**A target band gap among crystals that contain gallium**

The aim here is to find, among 12 crystals that contain gallium, one with a band gap of 3.09 eV to within 0.10 eV. Each candidate is calculated in turn using SCAN in GPAW. We used crystal structures relaxed earlier with PBEsol. The mean atomic mass is already known for each candidate and is listed below.

```
candidate          mean atomic mass (u)
Y2GaN3 (P3m1)                        48
GaCuTeO (P3m1)                       69
YGa5N6 (Cm)                          43
GaP (zinc blende)                    50
Ga2In4As3P3 (Cm)                     76
GaInN2 (P-4m2)                       53
ScGaInN3 (P3m1)                      45
LiGaO2 (R-3m)                        27
AlGa2N3 (P6_3mc)                     35
AlGaCu2O4 (P-3m1)                    36
Sc2GaInO6 (Cm)                       37
Lu2MgGa (Heusler)                   111
```

For crystals that contain gallium, a higher mean atomic mass has mostly gone along with a smaller band gap in earlier results. That trend guides which candidate to try.

First up is Ga2In4As3P3, which gives 0.56 eV.

Too low, so a lower mean atomic mass is called for. The next choice is AlGa2N3, at 35 u, and it yields 3.08 eV.

That does it. The calculation for AlGa2N3 gives 3.08 eV, which meets the target after two runs.